**Searching crystals of four elements for a given band gap**

Which of 13 crystals of four elements has a band gap of 0.407 eV, within 0.100 eV? This is answered by calculating the band gap of one candidate at a time, with PW91 in Quantum ESPRESSO 7.5. Structural relaxation was done beforehand with PBEsol, and the values here were calculated on those structures.

For every candidate, the mean atomic mass is already known. It is given in the following table.

| candidate | structure | mean atomic mass (u) |
|---|---|---|
| Si2GeSn3N8 | Pm | 42.6 |
| In4Sb2AsP | Pm | 101.1 |
| La2Al3Ga3Pt4 | P6/mmm | 112.4 |
| Li2TaNbO6 | R3 | 38.4 |
| MgSnSeS | R3m | 63.5 |
| La2HgSi2Pb | Imm2 | 123.6 |
| MgGeAsP | R3m | 50.7 |
| CsKPtF6 | F-43m | 53.5 |
| HfMoCN | R3m | 75.1 |
| LiNbZnO4 | P4_122 | 32.7 |
| Si5GeSnC5 | Cm | 32.7 |
| AlInAsP | R3m | 61.9 |
| MgPbSeS | R3m | 85.6 |

Within crystals of four elements, previous results show an opposite trend between the two properties: as the mean atomic mass increases, the band gap mostly decreases. The next candidate is chosen with this in mind.

For the first candidate, AlInAsP, the calculation gives 0.754 eV.

Too high, so the next choice is HfMoCN, whose mean atomic mass is higher (75.1 u). The result is 0.000 eV.

Drawing a straight line through the last two points gives a mean atomic mass of roughly 68.0 u for the target, and the nearest remaining candidate, MgSnSeS (63.5 u), yields 0.475 eV.

It matches the target of 0.407 eV, so the search ends here.